Among 13 crystals of space group R3m, the search looks for one with a mean nearest-neighbour distance of 2.27 Å, within 0.02 Å. Each candidate is calculated separately with LDA in GPAW 26.7.0. The table below gives the known mean atomic mass for every candidate.

```
candidate  mean atomic mass (u)
In2SbAs                   106.6
MgHgS2                     72.3
GaInSb2                   107.0
Al2BiP                     73.5
YInAgAu3                  150.4
ZnAlPS                     38.8
AlInP2                     50.9
Al2BiAs                    84.5
BiSbTe2Se                 133.0
GaInAsP                    72.6
BeGeAs2                    57.9
ZnCdSeS                    72.2
Al2BiSb                    96.2
```

Earlier results for crystals of space group R3m show that those with a higher mean atomic mass mostly have a larger mean nearest-neighbour distance. The search uses this to choose the next candidate.

The first run, for YInAgAu3, yields a mean nearest-neighbour distance of 2.86 Å.

With the value too high, BeGeAs2 follows, with a lower mean atomic mass of 57.9 u. It yields 2.28 Å.

The result is close enough to the target, and the search stops at this crystal.